At what biaxial strain in the (001) plane does HfTi2N3 (I4/mmm) get a volume per atom of 10.619 Å³, within 0.020 Å³? Calculations with PET-MAD-S 1.6 in UPET answer that. Settings other than 0, +0.75, +1.5 and +2.25 % could not be run, so only those values are covered.

At 0 %, the first calculation comes out at 10.384 Å³.

So far the result is too low, and stretching a crystal usually gives it more volume. That points to +1.5 %, and running it gave 10.633 Å³.

With 10.633 Å³, the run at +1.5 % meets the target, and the search ends after two runs.

To hit 10.619 Å³ exactly, interpolation between runs suggests about +1.416 %.